We require a crystal, from 9 crystals of four elements, whose band gap is 0.45 eV (tolerance 0.05 eV). Each candidate is calculated in turn with Quantum ESPRESSO 7.5 at the PBE+D3 level. All structures were first relaxed at the PBE+D3(BJ) level. Each candidate's mean atomic mass is known in advance, as shown here.

```
candidate           mean atomic mass (u)
Li2Be2CS (P4mm)                     12.7
AlGa2B3As6 (P3m1)                   54.0
Al2BAsN4 (Cm)                       24.5
GaTlTeSe (P-6m2)                   120.2
K4SrSe2F2 (P4/mmm)                  48.9
BiSbTe2S (R3m)                     123.6
GaIn5Bi5As (Pmm2)                  147.0
CuBiSbCl (P3m1)                    107.4
Ga2In2SeS3 (P3m1)                   68.0
```

The selection draws on earlier results for crystals of four elements, in which a higher mean atomic mass has mostly been accompanied by a smaller band gap.

1. We began with Li2Be2CS, which gives 1.52 eV.
2. Since the value is too high, the search moves to a higher mean atomic mass and takes CuBiSbCl (107.4 u), which yields 0.46 eV.

This is the crystal sought, and the search ends after two runs.